Among 14 crystals of space group P-4m2, I searched for one with a minimum direct gap of 2.547 eV, within 0.080 eV. The calculations used r2SCAN in VASP 6.6.1, one candidate per run. Here is the formation energy of each candidate, taken from earlier calculations.

| candidate | formation energy (eV/atom) |
|---|---|
| TaBiO4 | -2.160 |
| AlBP2 | -0.342 |
| Al3InAs2N2 | -0.673 |
| TaAsO4 | -1.982 |
| MgZn3O4 | -1.967 |
| YGaP2 | -0.732 |
| Al3CuAs2Te2 | -0.514 |
| LiIn3Sb2Te2 | -0.511 |
| ZnSiP2 | -0.353 |
| KIn3Sb2Te2 | -0.499 |
| Zr2NiPtGe2 | -0.980 |
| NaIn3Sb2Te2 | -0.485 |
| ZrHfO4 | -3.827 |
| YGaAs2 | -0.700 |

Earlier results for crystals of space group P-4m2 show that those with a higher formation energy mostly have a smaller minimum direct gap. I used that to choose among the candidates.

I started with YGaP2, which gives 0.754 eV. Too low, so I picked TaBiO4, whose formation energy is lower at -2.160 eV/atom. Its result is 1.638 eV. The linear estimate from the last two results points to a formation energy near -3.628 eV/atom. The closest remaining candidate is ZrHfO4, with -3.827 eV/atom. Its result is 4.926 eV. The short answer is that the search found nothing. In total it took three runs. Based on what we computed and on the search rule, the formation energy we need lies between -3.827 eV/atom and -2.160 eV/atom. I went through the candidates we had not tried yet. None of them has a formation energy in that range. The best we got was 1.638 eV, for TaBiO4.